Let us find the share of N replaced by C at which Ti2N (I4_1/amd) reaches a volume per atom of 12.87 Å³, to within 0.02 Å³. We try settings one at a time, calculating each with MACE at the MACE-MPA-0 level. Keep in mind that results can be obtained for 0, 25, 50, 75 and 100 % only, so those are the settings we can check.

Run one is at 100 % and yields 13.32 Å³. We began at one end of the range and got a value above the target. The search can only continue in one direction now. Trying 50 % gives 13.11 Å³. The direction was right, so we continue further, to 25 %. The result is 12.96 Å³. The last two runs define a straight line that meets the target at around 10 %. At 0 %, the closest setting, we get 12.87 Å³. This meets the target of 12.87 Å³ within the tolerance, which took four runs in all.